# Finding a target band gap among crystals that contain magnesium

This search goes through 10 crystals that contain magnesium to find a band gap of 3.660 eV, within 0.040 eV. We calculate the band gap with DD-PBE0 in the unnamed plane-wave code for one crystal at a time. A relaxation with r2SCAN precedes these calculations and supplies the structures. The known mean atomic mass of all candidates appears in the following table.

```json
[
  {"candidate": "MgS (NiAs type)", "mean atomic mass (u)": 28.2},
  {"candidate": "Mg6Se5S (P-62m)", "mean atomic mass (u)": 47.7},
  {"candidate": "Mg3ZnSe2S2 (C2)", "mean atomic mass (u)": 45.0},
  {"candidate": "MgZn3Se2S2 (C2)", "mean atomic mass (u)": 55.3},
  {"candidate": "Mg3SeS2 (Cmcm)", "mean atomic mass (u)": 36.0},
  {"candidate": "MgZnSeS (Cc)", "mean atomic mass (u)": 50.2},
  {"candidate": "MgTe (wurtzite)", "mean atomic mass (u)": 76.0},
  {"candidate": "MgSe (NiAs type)", "mean atomic mass (u)": 51.6},
  {"candidate": "Mg6SeS5 (P-62m)", "mean atomic mass (u)": 32.1},
  {"candidate": "Mg2SeS (I-42d)", "mean atomic mass (u)": 39.9}
]
```

Earlier results for crystals that contain magnesium show that those with a higher mean atomic mass mostly have a smaller band gap, and this guides the choice of the next candidate.

1. The first candidate, Mg2SeS, gives 4.623 eV.
2. Too high, so we pick a crystal with a higher mean atomic mass, namely MgTe at 76.0 u. It yields 3.682 eV.

The crystal thus fulfils the condition, and the search ends after two runs.